For Si5GeN8 (Pm), the question is which strain along [100] under uniaxial stress brings the transverse strain to −0.5 %, within 0.1 %. This is answered by calculations with GFN1-xTB in tblite. Runs are limited to -1.6, -0.8, +0.8 and +1.6 %, and no intermediate settings are available.

We begin at −0.8 %, which gives 0.2 %.

Physically, a crystal that is stretched in one direction usually shrinks across it. As the value so far is too high, the next run was made with +0.8 %, which yields −0.2 %.

Drawing a straight line through the two most recent points gives about +2.00 % for the target. The closest setting we can use is +1.6 %, and it yields −0.5 %.

This lies within the tolerance, and the search is complete after three runs in total.